Selecting from crystals that contain oxygen by maximum zone-centre phonon frequency without LO shift

We look for a crystal with a maximum zone-centre phonon frequency without LO shift of 607.0 cm⁻¹ within 30.0 cm⁻¹ among 12 crystals that contain oxygen. Each candidate gets its own MACE-MPA-0+D3(BJ) calculation in MACE.

From earlier calculations we already know the mean nearest-neighbour distance of every candidate. The table collects these values.

```
candidate,mean nearest-neighbour distance (Å)
SrTi2B2O7 (R32),1.582
Li2NbBiO6 (R-3),1.989
Na2C2SN2O (Pm),1.545
ScInO3 (R3c),2.082
Sc2CdSnO6 (P-3m1),2.050
AsPO4 (Pnma),1.595
Sc4ZnCdO8 (F-43m),2.082
Pb2CO2 (I-4m2),2.189
Ag2Bi2SO3 (Imm2),2.294
Gd2SO2 (I4/mmm),2.430
Si2GeSnO8 (Pmmm),1.845
Ba2LaRuO6 (P-1),2.173
```

To choose candidates, we use a trend from earlier results: among crystals that contain oxygen, a larger mean nearest-neighbour distance mostly comes with a lower maximum zone-centre phonon frequency without LO shift.

First we compute Si2GeSnO8 and find a maximum zone-centre phonon frequency without LO shift of 928.8 cm⁻¹. Since the value is too high, we choose Sc2CdSnO6, with a larger mean nearest-neighbour distance of 2.050 Å, and obtain 656.3 cm⁻¹. The value lies above the target, so the next candidate has a larger mean nearest-neighbour distance: ScInO3 at 2.082 Å, giving 623.5 cm⁻¹. With this the target 607.0 cm⁻¹ is reached, and this crystal is our answer. The search uses three runs.